Among 11 crystals of space group P-4m2, we look for an isotopically pure lattice thermal conductivity at 300 K of 35 W/(m K), with a tolerance of 2 W/(m K). The isotopically pure lattice thermal conductivity at 300 K is calculated with PBEsol in Quantum ESPRESSO 7.5, one crystal after another.

For each candidate the transverse speed of sound is already known from earlier calculations:

<table>
<tr><th>candidate</th><th>transverse speed of sound (km/s)</th></tr>
<tr><td>YGaN2</td><td>2.474</td></tr>
<tr><td>ScGaN2</td><td>3.330</td></tr>
<tr><td>AlInAs2</td><td>2.599</td></tr>
<tr><td>YScN2</td><td>2.894</td></tr>
<tr><td>Be2SeS</td><td>4.147</td></tr>
<tr><td>Cd2TeSe</td><td>1.586</td></tr>
<tr><td>MgCdTe2</td><td>1.625</td></tr>
<tr><td>ScInN2</td><td>2.887</td></tr>
<tr><td>Zn2TeS</td><td>2.318</td></tr>
<tr><td>Cd2TeS</td><td>1.653</td></tr>
<tr><td>Cd2SeS</td><td>1.756</td></tr>
</table>

In earlier results for crystals of space group P-4m2, a higher transverse speed of sound usually came with a higher isotopically pure lattice thermal conductivity at 300 K. The search makes use of this.

1. Our first choice is Cd2SeS, with a result of 10 W/(m K).
2. The result is below the target. Next is Zn2TeS, with a higher transverse speed of sound of 2.318 km/s, which gives 13 W/(m K).
3. This is too low, so we go to a crystal with a higher transverse speed of sound: ScInN2, whose transverse speed of sound is 2.887 km/s. It gives 55 W/(m K).
4. Linear estimation from the last two results points to a transverse speed of sound of about 2.616 km/s. Next is AlInAs2, closest at 2.599 km/s, giving 20 W/(m K).

To sum up the search: to reach 35 W/(m K), the wanted crystal would need a transverse speed of sound somewhere between 2.599 km/s and 2.887 km/s. This follows from the rule we used and from the results we already have. Among the candidates not yet tried, none has a transverse speed of sound in that range, so we end the search here. The best we reached was 20 W/(m K), for AlInAs2.